## Which of the crystals of space group R3m that contain selenium has the wanted minimum optical phonon frequency

We search 9 crystals of space group R3m that contain selenium for a minimum optical phonon frequency of 23 cm⁻¹, within 1 cm⁻¹, calculating one candidate at a time with r2SCAN in the unnamed code. The candidates and their volumes per atom, as found in earlier calculations, are these:

```
candidate,volume per atom (Å³)
Cd5Te4Se,33.93
SnPb3Te2Se2,31.58
Cd2TeSe,31.97
MgPbTeSe,27.75
CdHgTeSe,32.30
CdSnPb2Se4,27.23
Al4CdAs4Se,23.85
CdPb3Te2Se2,30.31
Zn5TeSeS3,21.90
```

For crystals of space group R3m that contain selenium, previous calculations show a trend: as the volume per atom rises, the minimum optical phonon frequency mostly falls. A larger volume per atom therefore suggests a lower minimum optical phonon frequency.

1. The calculation for Cd5Te4Se, the first candidate, gives 21 cm⁻¹.
2. Too low. The next candidate should have a smaller volume per atom, so we take CdHgTeSe (32.30 Å³). Its result is 23 cm⁻¹.

With a value this close to the target of 23 cm⁻¹, this crystal is the answer, found after two runs.